At which share of Se replaced by S does the effective hole mass of CdSe (zinc blende) reach 0.343 mₑ, within 0.004 mₑ? Calculations with r2SCAN in the unnamed code should answer this. Only a fixed set of settings can be run here: 0, 33.3, 66.7, 83.3 and 100 %.

The search begins at 66.7 %, with a result of 0.325 mₑ. The value is below the target. To see which way the setting acts, we try 100 % and get 0.351 mₑ.

A straight line through the last two runs reaches the target at about 90 %. The nearest available setting is 83.3 %, which gives 0.332 mₑ. No setting meets the target. 83.3 % and 100 % are neighbours, and 0.343 mₑ lies between their results, but neither is within the tolerance. The closest is 100 %, at 0.351 mₑ. A straight line between the two reaches 0.343 mₑ at about 93 %.